## Which of the films with (010) faces that contain arsenic meets a set electron affinity

We search 9 films with (010) faces that contain arsenic for one with an electron affinity of 4.226 eV, within 0.020 eV, computing candidates one by one with HSE06 in VASP. All crystal structures used here come from an earlier relaxation with r2SCAN. Earlier calculations give the band gap of each candidate, listed below.

```
candidate           crystal structure    film  band gap (eV)
FeAsSe(010)                    P2_1/c   8.7 Å           0.26
GaIn3Sb2As2(010)                   Cm   8.8 Å           1.38
In5AsP3N(010)                    Imm2   6.1 Å           0.70
In3SbAsP(010)                      Cm   6.6 Å           1.05
In3Sb2As(010)                    Imm2  20.3 Å           0.71
Al3GaIn2As3P3(010)                 Cm  18.2 Å           1.80
Al4Sb2AsP(010)                     Cm   8.3 Å           1.59
Al5SbAs2P2(010)                  Imm2   6.0 Å           0.39
Ga3In2As5(010)                     Cm   6.2 Å           0.99
```

Among films with (010) faces that contain arsenic, a larger band gap has mostly gone with a smaller electron affinity in earlier results, and the search uses this as a guide.

For In5AsP3N(010), the first candidate, the result is 4.460 eV. With the result too high, we turn to In3SbAsP(010), which has a larger band gap (1.05 eV). Result: 4.225 eV. The search is therefore over: this crystal meets 4.226 eV.